The task is to find, among 12 crystals that contain cadmium, a crystal whose shear modulus is 35 GPa to within 1 GPa. Candidates are computed one by one with HSE06 in VASP. The mean nearest-neighbour distance of each candidate is known from earlier calculations and is listed below.

| candidate | structure | mean nearest-neighbour distance (Å) |
|---|---|---|
| MgCdTe2 | P-4m2 | 2.81 |
| CdSiAs2 | I-42d | 2.43 |
| GaInCdSiAs4 | I-4 | 2.44 |
| Cd4TeSeS2 | I-4 | 2.61 |
| AlCd2AgSe4 | I-42m | 2.50 |
| MgCdSe2 | P-4m2 | 2.60 |
| Cd2SeS | I-42d | 2.58 |
| AlCdAgHgTe4 | I-4 | 2.71 |
| CdS | wurtzite | 2.55 |
| Cd2SeS | P3m1 | 2.58 |
| CdSiP2 | I-42d | 2.33 |
| CdSiSb2 | I-42d | 2.65 |

The choice is guided by what earlier results show for crystals that contain cadmium, namely that a larger mean nearest-neighbour distance mostly comes with a lower shear modulus. We calculate CdSiSb2 first and obtain 27 GPa. Too low. The next candidate, CdS, has a smaller mean nearest-neighbour distance (2.55 Å) and gives 19 GPa. The result for CdS runs against the guide and away from the target, which shows that the mean nearest-neighbour distance alone does not settle the matter. The search continues. To bring the value up, we pick CdSiP2, whose mean nearest-neighbour distance of 2.33 Å is smaller. This yields 44 GPa. A linear estimate based on the last two results suggests a mean nearest-neighbour distance of about 2.41 Å. We therefore calculate CdSiAs2, whose mean nearest-neighbour distance of 2.43 Å is the nearest remaining, and find 36 GPa. The search is therefore over: this crystal meets the requirement.